### CoSi2 (fluorite): adjusting pressure to reach a chosen elastic constant C11

The question here is which pressure gives CoSi2 (fluorite) an elastic constant C11 of 286.32 GPa, within 1.00 GPa. We calculate the elastic constant C11 with PBEsol, using Quantum ESPRESSO. For this question, the available settings are 0, 1.5, 3 and 4.5 GPa, and we cannot compute any values in between.

The first run, at 0 GPa, gives 261.98 GPa. I start at one end of the range, and the result falls short. This leaves settings on one side only. With 1.5 GPa, the value becomes 270.17 GPa. Drawing a straight line through the last two results, we place the target at about 4.5 GPa. At 4.5 GPa, the nearest setting we can use, the result is 286.77 GPa. This meets the target of 286.32 GPa within the tolerance, and the search finishes after three runs.

To keep track of the steps, the table below sets out every run in the order in which it happens.

```
pressure (GPa)  C11 (GPa)
0                  261.98
1.5                270.17
4.5                286.77
```